The aim is to find the strain along [0001] under uniaxial stress at which Rb3BrCl2 (P-6m2) has a band gap of 4.194 eV (within 0.010 eV), using PBE+D3(BJ) calculations carried out with CP2K. All crystal structures were relaxed beforehand with PBE. Runs are restricted to -2.4, -1.2, 0, +1.2 and +2.4 %.

A value of 4.249 eV is obtained in the first run, at 0 %. With the result too high and no direction yet known, a second calculation at +1.2 % gives 4.190 eV. With this value inside the tolerance, the search is complete. Between the runs, interpolation gives about +1.12 % as the setting for exactly 4.194 eV.